Finding the biaxial strain in the (001) plane that gives GaAlSb2 (P-4m2) a target density

We looked for the biaxial strain in the (001) plane that brings the density of GaAlSb2 (P-4m2) to 4.795 g/cm³ (tolerance 0.005 g/cm³), calculating with PBEsol in GPAW. We can carry out calculations at 0, +0.75, +1.5 and +2.25 %, and at no other settings.

The run at 0 % comes out at 4.898 g/cm³. Stretching a crystal usually lowers its density, as is well established. With the value too high, the search moves to +0.75 % and obtains 4.861 g/cm³. From the last two runs, a linear estimate gives roughly +2.09 %. The run at +2.25 %, the closest available, yields 4.792 g/cm³. That is within the tolerance of the target, so the search stops here.

The runs described above are listed below in the order in which they were carried out.

| strain (%) | density (g/cm³) |
|---|---|
| 0 | 4.898 |
| 0.75 | 4.861 |
| 2.25 | 4.792 |